# The mean nearest-neighbour distance of crystals of space group R-3m that contain silicon and the choice of a candidate

Among 12 crystals of space group R-3m that contain silicon, a crystal is sought whose mean nearest-neighbour distance is 2.4683 Å, within 0.0200 Å. Each candidate is calculated in turn with PBEsol, using GPAW 26.7.0. The mean atomic mass is already known for each candidate and is listed below.

| candidate | mean atomic mass (u) |
|---|---|
| TiWSi2 | 72 |
| Rh4SiAs | 86 |
| Ti2SiC | 34 |
| Nb2SiC | 56 |
| Zr2Si3GeN8 | 32 |
| Fe6Si | 52 |
| IrRuSi4 | 68 |
| Zr3Si3N8 | 34 |
| Ta2SiC | 100 |
| FePdSi4 | 46 |
| V2SiC | 35 |
| CoNiMo2Si2 | 61 |

Earlier results for crystals of space group R-3m that contain silicon show that those with a higher mean atomic mass mostly have a larger mean nearest-neighbour distance. This guides the choice of candidates. The search begins with FePdSi4. Its mean nearest-neighbour distance is calculated as 2.3130 Å. The result falls short of the target, so the search turns to a higher mean atomic mass. With IrRuSi4, whose mean atomic mass is 68 u, the value is 2.4566 Å. This lies within the tolerance of the target, and the crystal is the one looked for. The search ends after two runs.